### Search over thickness of a film with (10-10) faces for the minimum direct gap of LiGaS2 (P-3m1)

At which thickness of a film with (10-10) faces does the minimum direct gap of LiGaS2 (P-3m1) reach 2.49 eV, within 0.01 eV? Calculations with HSE06@PBE in GPAW 26.7.0 answer this. The crystal structures were relaxed beforehand with PBEsol. Runs are available only at 9.2, 12.2, 15.3 and 18.3 Å.

Starting at 18.3 Å gives a value of 2.37 eV. The starting setting lay at the limit of the range, and its value was below the target. All remaining candidates lay on one side of it. 15.3 Å was tried next and gave 2.42 eV.

Continuing in the same direction, the next run at 12.2 Å gives 2.49 eV. This meets the target of 2.49 eV within the tolerance, and the search stops after three runs.